# Picking a crystal by defect formation energy among point defects in crystals that contain nickel

I wanted one of 10 point defects in crystals that contain nickel with a defect formation energy of 4.24 eV, within 0.10 eV. The candidates were calculated one by one with PBE in VASP. From earlier calculations we already know the maximum shift of a host atom of every candidate:

```
candidate	crystal structure	defect	max. shift of a host atom (Å)
NiAsSe	P2_13	Se-on-Ni antisite, cell of 24 atoms	0.2
MgNiO2	R-3m	Mg vacancy, cell of 27 atoms	0.2
NiSi	P2_13	Si-on-Ni antisite, cell of 32 atoms	0.2
Zn3Ni2Si	Fd-3m	Zn vacancy, cell of 23 atoms	0.1
CoNi3Si8	Pm-3m	Si interstitial, cell of 25 atoms	0.3
Al3Co2Ni	P-3m1	Co-on-Al antisite (next to 6 Co and 2 Ni), cell of 36 atoms	0.0
Ti2MnNiO6	R3	Ti vacancy (3-fold site), cell of 39 atoms	0.3
TiNiSi4	R-3m	Ni-on-Si antisite (10-fold site), cell of 24 atoms	0.1
FeNi6Pt	P4/mmm	Ni vacancy (next to 4 Fe and 8 Ni), cell of 31 atoms	0.0
NiF2	P4_2/mnm	F vacancy, cell of 23 atoms	0.1
```

Among point defects in crystals that contain nickel, the earlier data show maximum shift of a host atom and defect formation energy mostly rising together: a larger maximum shift of a host atom usually means a higher defect formation energy. The choice of candidates follows that.

The first candidate is the F vacancy in NiF2, and its defect formation energy comes out at 1.57 eV.

That's too low, so next is a crystal with a larger maximum shift of a host atom: the Se-on-Ni antisite in NiAsSe, at 0.2 Å. It gives 1.98 eV.

The value falls short, so the search moves to a larger maximum shift of a host atom. The Si interstitial in CoNi3Si8, with 0.3 Å, comes out at 4.24 eV.

This one meets the target of 4.24 eV, so the search ends here after three runs.